Finding among crystals of space group P2_1 a crystal with a given mean nearest-neighbour distance

The target is a mean nearest-neighbour distance of 2.064 Å, within 0.020 Å, and the candidates are 13 crystals of space group P2_1. Calculations with PBEsol in Quantum ESPRESSO are run for one candidate after another. The search is guided by the mean atomic mass, which is known for each candidate and listed here.

| candidate | mean atomic mass (u) |
|---|---|
| Ni2SiGe | 55 |
| Co4Si3Ge | 49 |
| SiGeO4 | 27 |
| CoPdGe2 | 78 |
| CoRuSiGe | 65 |
| ZrHfO4 | 56 |
| ZnBeHg2 | 119 |
| ZrTiO4 | 34 |
| Ni4Si3Ge | 49 |
| Al2GaInSbAs3 | 73 |
| Cr2GaAs | 62 |
| ZrNbO4 | 41 |
| HfNbNO3 | 56 |

Earlier results for crystals of space group P2_1 show that those with a higher mean atomic mass mostly have a larger mean nearest-neighbour distance. The next candidate is chosen with this in mind.

The first calculation is for CoPdGe2. Its mean nearest-neighbour distance comes out as 2.388 Å. The result is above the target. The search therefore moves to a crystal with a lower mean atomic mass, Co4Si3Ge (49 u), which gives 2.304 Å. Because the value is too high, the search turns to SiGeO4, which has a lower mean atomic mass (27 u). The calculation gives 1.666 Å. By a straight line through the two latest results, the target lies near a mean atomic mass of 41 u. So next is ZrNbO4, at 41 u: 2.064 Å. The search is complete after four runs, because this crystal matches the target within the tolerance.